One of 9 films that contain sulfur is wanted with an ionisation energy of 4.665 eV, within 0.060 eV. Candidates are calculated one at a time with PBE, using CP2K. The crystal structures used here had previously been brought to equilibrium with PBEsol.

The table below gathers the band gap of each candidate, taken from earlier calculations.

```
candidate         crystal structure                   film  band gap (eV)
Zn3CdHgS5(11-20)                R3m                  7.8 Å           1.81
SiS2(110)                     I-42d                 13.6 Å           2.45
Pb3TeSeS(11-20)                P3m1                  4.3 Å           1.54
ZrHfS4(010)                  P2_1/m                  3.8 Å           1.77
Ag2GeS3(010)                 Cmc2_1                  3.5 Å           1.53
SnSeS(110)                        –  8 Å, S at the surface           0.69
PbS2(100)                    I4/mcm                 12.1 Å           0.30
Al2In2S5O(100)                   C2                 13.6 Å           0.97
Hg2SeS(11-20)                  P3m1                  4.3 Å           1.52
```

In earlier calculations on films that contain sulfur, a larger band gap has mostly been accompanied by a higher ionisation energy, which gives the search a sensible direction.

The first candidate is ZrHfS4(010), and its ionisation energy comes out at 6.379 eV. That is too high, so the next candidate should have a smaller band gap: PbS2(100), with 0.30 eV. It gives 4.687 eV. This result is close enough to the target of 4.665 eV, which makes this crystal the one sought.